## MgO (rock salt): minimum direct gap against shear strain between [001] and [110]

Search over shear strain between [001] and [110] for MgO (rock salt). Goal: minimum direct gap = 4.30 eV within 0.01 eV. Runs: PBE+D4, CP2K. Runs are available only at 0, +2.25, +4.5 and +6.75 %.

Run 1, at 0 %: 4.39 eV. Result of the first run is above the target. That run already sat at the limit of the range, so the search can only move one way. +2.25 % gives 4.30 eV. This is within the tolerance around the target of 4.30 eV, so the search ends here after two runs.